This workflow searches for the number of layers that brings the band gap of BN (Fmm2) to 3.462 eV (tolerance 0.050 eV). Each run is an LDA calculation in FLEUR. All structures were first relaxed with rev-vdW-DF2 and then used unchanged in the calculations. The permitted settings are fixed at 1, 2, 3 and 5 layers, and no other values can be requested.

The first run, at 2 layers, gives 3.951 eV. The result exceeds the target. To establish the direction, a further run is made at 1 layer, returning 4.537 eV.

That step was in the wrong direction. A run at 5 layers instead returns 3.461 eV. The result is close enough to 3.462 eV, and the search stops here after three runs.

For reference, the runs are tabulated below in the sequence in which they were made.

```
layers  band gap (eV)
2               3.951
1               4.537
5               3.461
```